**Looking through films with (110) faces for a set value of electron affinity**

This search goes through 10 films with (110) faces one at a time, calculating the electron affinity with WC in SIESTA 5.4.2, until one reaches 1.7 eV within 0.1 eV.

From earlier work, the mean nearest-neighbour distance of each candidate is as follows.

| candidate | crystal structure | film | mean nearest-neighbour distance (Å) |
|---|---|---|---|
| ZnCu2GeSe2S2(110) | Pmn2_1 | 10.0 Å | 2.29 |
| ZnF2(110) | rutile | 6.7 Å | 1.97 |
| NbBO4(110) | I4_1/amd | 4.4 Å | 1.59 |
| GaAs(110) | zinc blende | 16.1 Å | 2.46 |
| CdO(110) | – | 9 Å, Cd at the surface | 2.15 |
| GaBi(110) | zinc blende | 4.6 Å | 2.73 |
| ScInN2(110) | P4/mmm | 9.1 Å | 2.22 |
| GeSnTe2(110) | P4/mmm | 6.1 Å | 2.83 |
| SrTe(110) | rock salt | 4.8 Å | 3.14 |
| InBi(110) | zinc blende | 12.1 Å | 2.92 |

For films with (110) faces, earlier data show a smaller electron affinity mostly accompanying a larger mean nearest-neighbour distance. That trend informs which candidate comes next.

The calculation for ZnCu2GeSe2S2(110), the first candidate, gives 4.1 eV.

Since that is too high, InBi(110) is run next for its larger mean nearest-neighbour distance (2.92 Å). It gives 3.9 eV.

As the result is above the target, the next candidate should have a larger mean nearest-neighbour distance. SrTe(110), at 3.14 Å, comes out at 1.6 eV.

This is the crystal we were looking for, so the search stops here.